Al4SbAs3 (R3m): adjusting biaxial strain in the (0001) plane to reach a wanted maximum zone-centre phonon frequency without LO shift

To see at which biaxial strain in the (0001) plane Al4SbAs3 (R3m) attains a maximum zone-centre phonon frequency without LO shift of 358.1 cm⁻¹, within 0.8 cm⁻¹, we run a sequence of calculations with PET-OMAD-S in UPET 0.3.1. The calculations are limited to a fixed set of settings, namely -2, -1, 0, +1 and +2 %, and no values in between are available.

The first calculation is done at 0 %. It gives 361.7 cm⁻¹. We are too high, but one run does not show which direction lowers the value. A second run at -1 % gives 366.5 cm⁻¹. Treating the last two runs as lying on a straight line, the target falls at about +0.7 %. At +1 %, the nearest available setting, we find 358.1 cm⁻¹. That lies within the tolerance of the target, so the search ends here.